**Finding a crystal with a set electron affinity among films with (001) faces**

This search asks which of 10 films with (001) faces has an electron affinity of 3.8 eV, within 0.1 eV. We calculate the electron affinity with PBE in Quantum ESPRESSO 7.5, one candidate at a time.

Earlier calculations supply these values of the band gap for the candidates:

| candidate | crystal structure | film | band gap (eV) |
|---|---|---|---|
| GaBiO3(001) | C2/m | 13.8 Å | 1.96 |
| NaBr(001) | rock salt | 12.1 Å | 4.17 |
| TaNO(001) | C2/m | 6.4 Å | 1.97 |
| TaAlO4(001) | C2/m | 18.6 Å | 3.88 |
| NaF(001) | rock salt | 4.7 Å | 5.47 |
| YN(001) | rock salt | 14.7 Å | 0.20 |
| SnSe(001) | rock salt | 12.0 Å | 0.51 |
| ZnSnO3(001) | C2/m | 12.0 Å | 1.48 |
| BaSrS2(001) | – | 12 Å, Ba at the surface | 2.24 |
| Si(001) | C2/m | 17.4 Å, H-capped | 0.81 |

Among films with (001) faces, a larger band gap mostly goes with a smaller electron affinity, according to earlier results. The search uses this to pick candidates.

The search begins with NaF(001), which gives 1.3 eV.

The result falls short of the target. We pick TaNO(001), with a smaller band gap of 1.97 eV, and obtain 4.0 eV.

The last two results, joined by a straight line, point to a band gap of about 2.23 eV. Of the candidates left, BaSrS2(001) lies closest with 2.24 eV. It gives 1.6 eV.

The search ends without a match. The results so far and the rule that guides the search indicate that the wanted crystal should have a band gap between 1.97 eV and 2.24 eV, but no untried candidate falls in that range. The closest result is that of TaNO(001), at 4.0 eV.